**Finding the pressure at which Li2O (antifluorite) reaches a target minimum direct gap**

The question here is at which pressure the minimum direct gap of Li2O (antifluorite) reaches 9.036 eV, within 0.040 eV, and we answer it with G0W0@LDA calculations in ABINIT 10.8.3. The starting point is a set of structures relaxed with PBEsol, a different method from the one behind these results. Keep in mind, though, that runs are possible at 0, 3, 6 and 9 GPa and nowhere in between.

Our opening run at 0 GPa yields 8.209 eV.

An extreme setting was tried first, and its value is too low. The search therefore moves to the remaining side, starting with 3 GPa, which yields 8.515 eV.

From the last two runs, a straight line suggests about 8.1 GPa. So 9 GPa is next, being the nearest we have, and it comes out at 9.048 eV.

This lands close enough to 9.036 eV, so we are done after three runs.